We seek the strain along [010] under uniaxial stress at which AlInO3 (Cc) has a band gap of 2.241 eV (tolerance 0.005 eV). The band gap is calculated with PBE, using VASP 6.6.1. We may carry out runs at -1.5, 0, +1.5 and +3 % and at no intermediate or additional settings.

We start at +3 % and obtain 2.138 eV.

Since the first run was already at an end of the range and came out too low, all remaining settings lie on one side. 0 % is next and gives 2.211 eV.

A straight line through the two latest results meets the target near -1.2 %, so the next run is at -1.5 %: 2.238 eV.

The result agrees with the target of 2.241 eV within the tolerance, so no further runs are needed.